**TaN (WC type): finding the thickness of a film with (11-20) faces that gives a wanted mean nearest-neighbour distance**

We looked for the thickness of a film with (11-20) faces at which the mean nearest-neighbour distance of TaN (WC type) comes to 2.1533 Å, allowing a tolerance of 0.0030 Å. Each run used PBE in VASP 6.6.1. Calculations are available only at the following settings: 5.9, 7.4, 8.9 and 10.3 Å.

A first calculation at 10.3 Å yields 2.1745 Å.

The first run sat at one end of the available settings and its value came out too high. That leaves only the settings on one side, so the next run uses 7.4 Å, which gives 2.1521 Å.

That is close enough to the target of 2.1533 Å, and the search ends.